**Finding a crystal with a chosen elastic constant C11 among crystals of space group I-4m2**

Among 13 crystals of space group I-4m2, we want one whose elastic constant C11 comes to 107.68 GPa, within 10.00 GPa. The calculations use PET-OMat-S in UPET, one candidate at a time.

The table below lists the mean nearest-neighbour distance for each candidate, taken from earlier calculations.

| candidate | mean nearest-neighbour distance (Å) |
|---|---|
| CeFeCoGe2 | 2.508 |
| SrEuGe4 | 2.756 |
| SrZnPdGe2 | 2.733 |
| AlIn2N3 | 2.055 |
| AlIn2As3 | 2.587 |
| AlGa2As2N | 2.272 |
| ZrHfO4 | 2.075 |
| AlIn2P3 | 2.485 |
| CoPtB2 | 2.005 |
| CaCoNiGe2 | 2.513 |
| SrGaCuP2 | 2.614 |
| Al5As3P2 | 2.431 |
| Mn2HgTe3 | 2.768 |

We can use a trend seen in earlier results for crystals of space group I-4m2. Those with a larger mean nearest-neighbour distance mostly have a lower elastic constant C11, which tells us where to look.

Our first candidate, Mn2HgTe3, gives 52.64 GPa.

Too low. So we look for a smaller mean nearest-neighbour distance and choose SrGaCuP2, at 2.614 Å. Its result is 141.11 GPa.

Following a straight line through the two latest results, we want a mean nearest-neighbour distance near 2.672 Å. SrZnPdGe2, with 2.733 Å, is the closest one left. It gives 107.38 GPa.

So this is the crystal we were looking for, and the search stops here after three runs.